Question: at which pressure does the lattice parameter c of Ba2HfTiO6 (P4/mmm) reach 8.086 Å, within 0.007 Å? Calculations with PBE in VASP 6.6.1 are used to answer it. The settings at which a run can be performed are 0, 2.5, 5, 7.5 and 10 GPa, and no intermediate values are available.

Run 1 is made at 0 GPa. Result: 8.200 Å. The current value is too high. Since pressure usually shortens the lattice parameters, the next run moves to 2.5 GPa, which gives 8.159 Å. A straight line through the last two runs reaches the target at about 7.0 GPa. The nearest available setting is 7.5 GPa, which gives 8.085 Å. That lies within the tolerance, so no further run is needed. Total: three runs.